Which biaxial strain in the (0001) plane brings the mean nearest-neighbour distance of IrSe2 (CdI2 type) to 2.4736 Å, within 0.0020 Å? LDA calculations in GPAW give the answer. Runs are possible only at -1.2, 0, +1.2 and +2.4 %.

Starting at 0 % gives 2.4616 Å. Stretching a crystal usually moves its atoms apart. With the current value too low, the next setting is +2.4 %, which yields 2.4777 Å. Since the results at 0 % and +2.4 % bracket the target, +1.2 % is tried next and gives 2.4696 Å. The search ends without a match. Of +1.2 % and +2.4 %, whose results enclose the target 2.4736 Å, +1.2 % is closer with 2.4696 Å, but still outside tolerance. A linear estimate places the target at about +1.8 %.